### Which of the crystals of space group Pmm2 has the wanted electronic permittivity

Search among 11 crystals of space group Pmm2 for an electronic permittivity of 5.1, tolerance 0.2. Each candidate run separately with PBEsol in Quantum ESPRESSO. Below is the minimum direct gap for every candidate, taken from earlier calculations.

<table>
<tr><th>candidate</th><th>minimum direct gap (eV)</th></tr>
<tr><td>Zr3HfO8</td><td>4.230</td></tr>
<tr><td>Sc2GaInN4</td><td>1.716</td></tr>
<tr><td>AlGa3P4</td><td>1.489</td></tr>
<tr><td>BeCdSeS</td><td>1.476</td></tr>
<tr><td>Al2GaBN4</td><td>2.932</td></tr>
<tr><td>Mg3ZnO4</td><td>2.821</td></tr>
<tr><td>CaMgAsI</td><td>1.317</td></tr>
<tr><td>Al5GaAs6</td><td>1.315</td></tr>
<tr><td>MgZn5Se6</td><td>1.398</td></tr>
<tr><td>MgZn5Te6</td><td>1.362</td></tr>
<tr><td>Mg3ZnSeS3</td><td>2.524</td></tr>
</table>

For crystals of space group Pmm2, a larger minimum direct gap mostly goes with a lower electronic permittivity. That is from earlier results. We use it to pick the next candidate.

First calculation, Al5GaAs6: 10.2. Over target, so larger minimum direct gap next. Candidate Al2GaBN4, minimum direct gap 2.932 eV. Result: 5.0. This is the crystal we were looking for. The search ends.